Calculations with PBEsol in GPAW locate the strain along [1-100] under uniaxial stress at which the volume per atom of Zn3HgSeS3 (P3m1) comes to 21.697 Å³, accepting a deviation of 0.010 Å³. We compute this quantity only at 0, +1, +2 and +3 %.

The first run, at 0 %, gives 21.450 Å³. So far the value is too low. The known trend that stretching a crystal usually gives it more volume points toward +1 %, and the run there produces 21.532 Å³.

A straight line through the last two runs reaches the target at about +3.0 %. The nearest available setting, +3 %, gives 21.693 Å³. This result lies within the tolerance, and the search ends.

The complete set of runs, in the order we ran them, is as follows.

```
strain (%)  volume per atom (Å³)
0                         21.450
1                         21.532
3                         21.693
```